This section seeks, among 10 crystals that contain indium, one whose band gap is 0.95 eV within 0.09 eV. Each candidate is calculated in turn with rev-vdW-DF2 in CP2K 2026.2. Structural relaxation had already been done with PBE, and the calculations use those structures. Already known for all candidates, the mean atomic mass is collected in the table below.

| candidate | structure | mean atomic mass (u) |
|---|---|---|
| In2Au3Pd3 | R-3m | 142.48 |
| Ga5InN6 | R3 | 45.62 |
| Y2ScInN4 | Cm | 49.20 |
| Sc3InN4 | P-43m | 38.21 |
| Cs6InAs3 | P2_1/m | 113.70 |
| ScAlGaInO6 | R3 | 35.25 |
| InBP2 | R3m | 46.89 |
| Al2In3Sb3As2 | Imm2 | 91.35 |
| ScAl2InN4 | R-3m | 33.72 |
| In5As3P2 | R3m | 86.08 |

For crystals that contain indium, earlier results indicate that a higher mean atomic mass usually comes with a smaller band gap. The search uses this as a guide.

1. First, ScAlGaInO6 is calculated, giving a band gap of 3.05 eV.
2. To bring the value down, the next candidate is Cs6InAs3, whose mean atomic mass is higher at 113.70 u. The result is 0.41 eV.
3. A straight line through the last two results puts the target at a mean atomic mass of about 97.65 u. Of the candidates left, Al2In3Sb3As2 comes nearest at 91.35 u, and it gives 0.00 eV.
4. Against the rule of thumb, Al2In3Sb3As2 lands further from the target, which shows that mean atomic mass alone does not decide the outcome. The search goes on. Next comes Y2ScInN4, chosen for its lower mean atomic mass of 49.20 u because the last result was too low, and it yields 0.98 eV.

This crystal is therefore the one that was sought.